Calculations at the PBE+D3 level in SIESTA 5.4.2 were used to locate the thickness of a film with (001) faces at which MgH2 (rutile) attains an ionisation energy of 5.279 eV, to within 0.010 eV. Structural relaxation preceded these calculations and was done with PBE. Runs can be carried out only at 6, 9, 12 and 15 Å, with no intermediate settings.

The search starts at 6 Å with a result of 5.460 eV.
With the first run placed at one end of the range of settings and its result too high, all remaining candidates lie on a single side. Among them, 12 Å comes next, and it gives 5.239 eV.
With the target bracketed by the runs at 6 Å and 12 Å, the intermediate setting 9 Å was tried next and yields 5.278 eV.
Since this is within the tolerance, the search is complete after three runs.